## Which of the crystals that contain silver has the wanted volume per atom

Among 11 crystals that contain silver, we look for a volume per atom of 14.082 Å³ within 0.600 Å³. Candidates are run one after another, with PBE in Quantum ESPRESSO. For all candidates, the mean atomic mass is known in advance:

```
candidate         mean atomic mass (u)
Ag3SbSe3 (R3c)                   97.47
In2AgSn (P4/mmm)                114.05
Al2CuAg (R3m)                    56.34
Cu2AgSb (P-6m2)                  89.18
CoCuAg (P3m1)                    76.78
Rb2TaAgS4 (Fddd)                 73.50
Cu2AgSn (P-6m2)                  88.42
NiAgF4 (Cmmm)                    40.43
LaAg (CsCl type)                123.39
TaAgO3 (R-3c)                    67.36
CaAg2IN (P4/mmm)                 79.34
```

In crystals that contain silver, a larger volume per atom mostly goes with a higher mean atomic mass, according to earlier results. This guides the search.

For In2AgSn, the first candidate, the volume per atom is 24.453 Å³.

This is too high, so we pick a crystal with a lower mean atomic mass: CoCuAg, at 76.78 u. It gives 13.706 Å³.

The result meets the target of 14.082 Å³, so this is our crystal.